Which of 8 crystals that contain silver has a shear modulus of 45.3 GPa, within 1.0 GPa? We calculate the shear modulus one candidate at a time with PBEsol in Quantum ESPRESSO.

Earlier calculations give the formation energy of each candidate, as the following table lists.

```
candidate,formation energy (eV/atom)
SrAg2Se2 (P-3m1),-0.86
YAgS2 (P3m1),-1.38
Y3AgIr2 (P-3m1),-0.66
NaAgCl2 (P4/mmm),-1.14
ZrAg (P4/nmm),-0.16
MgCdAg2 (Heusler),-0.19
Ca2AgSb (Heusler),-0.70
AgPN2 (I-42d),-0.17
```

We let earlier results guide the choice: for crystals that contain silver, the shear modulus is mostly higher where the formation energy is higher. The search begins with NaAgCl2 and obtains 13.0 GPa. That is too low, so we take a crystal with a higher formation energy: Y3AgIr2, with -0.66 eV/atom. It gives 44.6 GPa. With 44.6 GPa, Y3AgIr2 answers the question after two runs.